In this part I wanted to find out at which strain along [001] under uniaxial stress the volume per atom of TiVO4 (Pnc2) reaches 9.79 Å³, within 0.01 Å³. To answer this I ran calculations with PBEsol in VASP. My calculations are limited to the settings -3, -2, -1 and 0 %.

The first calculation was at −3 %, and the result was 9.76 Å³.

The value so far was too low. Since stretching a crystal usually gives it more volume, I moved to −2 %, which gave 9.79 Å³. The result is within the tolerance, which ended the search after two runs.